**On the biaxial strain in the (0001) plane required for a given density of AlGa2InSe6 (R3)**

Which biaxial strain in the (0001) plane brings the density of AlGa2InSe6 (R3) to 5.51 g/cm³, within 0.01 g/cm³? Calculations with PET-MAD-S 1.6 in UPET can answer this. Please keep in mind that only -1.6, -0.8, 0, +0.8 and +1.6 % can be computed. Intermediate settings are not accessible.

At 0 %, the calculation gives 5.63 g/cm³.

Because stretching a crystal usually lowers its density, and the current value is too high, the appropriate next step is +0.8 %. The run there gives 5.57 g/cm³.

A straight line through the last two runs reaches the target at about +1.60 %. The nearest available setting is +1.6 %, which gave 5.51 g/cm³.

That is close enough to the target of 5.51 g/cm³, and the search concludes after three runs.